### Search for a target band gap in a set of crystals that contain lanthanum

This brief records a search among 11 crystals that contain lanthanum for a band gap of 4.2 eV (tolerance 0.2 eV). Each candidate is calculated in turn with FLEUR MaX-R8.1 at the PW91 level. Prior to these calculations, all structures were relaxed using PBE.

The candidates and their mean atomic mass, which is already known, are given below.

| candidate | structure | mean atomic mass (u) |
|---|---|---|
| La4MgZn3 | Im-3m | 97 |
| LaSc3O6 | R3 | 37 |
| La2AlAg5 | R-3m | 106 |
| LaAgO2 | P6_3/mmc | 70 |
| LaYAl2O6 | P4/mmm | 38 |
| LaLuO3 | P3m1 | 72 |
| Cs2LaTlCl6 | Fm-3m | 82 |
| La4TeS3O4 | Cm | 70 |
| La3C2I | P-3m1 | 95 |
| La2Ni5Cu5 | Amm2 | 74 |
| La3AlGe | Pm-3m | 103 |

Previous calculations on crystals that contain lanthanum show that a smaller band gap is mostly found together with a higher mean atomic mass. The next candidate is chosen with this in mind. Calculation begins with La3AlGe, which gives 0.0 eV. The last value being too low, LaYAl2O6 follows, with a lower mean atomic mass of 38 u. It returns 3.1 eV. Being too low, the last result points to a lower mean atomic mass. LaSc3O6, with 37 u, is calculated next and gives 4.2 eV. This crystal therefore meets the requirement, and the search concludes after three runs.